Objective: find the strain along [0001] under uniaxial stress at which the transverse strain of GdGa3O6 (R3) reaches -0.259 %, within 0.050 %. Method: r2SCAN calculations in the unnamed plane-wave code. Calculations can be carried out for -2.4, -1.2, +1.2 and +2.4 % only, and at no other setting.

Starting at -2.4 %, the calculation gives 0.531 %. Value so far: too high. Known behaviour: a crystal that is stretched in one direction usually shrinks across it. Next setting: -1.2 %, result 0.260 %. From a straight line through the two latest results, the target falls at roughly +1.1 %. The closest available setting is +1.2 %. It yields -0.251 %. This satisfies the tolerance, so no further runs are needed. Total: three runs.